This entry records a search for the strain along [110] under uniaxial stress that brings the volume per atom of SnO2 (rutile) to 12.229 Å³, with a tolerance of 0.010 Å³. Each run uses AM05 in VASP 6.6.1. Results can only be obtained for -0.8, 0, +0.8 and +1.6 %.

At +0.8 %, the first calculation gives 12.309 Å³. At this stage the result is too high. It is known that stretching a crystal usually gives it more volume, so the search moved to 0 %, which gave 12.235 Å³. As this is within the tolerance around the target, the search ends.